Finding the biaxial strain in the (001) plane that gives BaTiO3 (P4mm) a prescribed birefringence

For BaTiO3 (P4mm), the birefringence depends on the biaxial strain in the (001) plane. The aim is to find the setting that gives -0.12 within a tolerance of 0.01, and PBEsol calculations in VASP 6.6.1 are used for this. Only a limited set of settings is available for the calculations, namely -1, -0.5, 0, +0.5 and +1 %.

The first run, at 0 %, gives -0.16.

A value below the target is obtained, and a second point is needed to see the trend. At +0.5 %, the result is -0.14.

From a linear estimate based on the last two results, the target should be reached near +1.00 %. The run is therefore made at +1 %, the closest setting available, and -0.12 is obtained.

The result agrees with the target within the tolerance, so the search is stopped after three runs.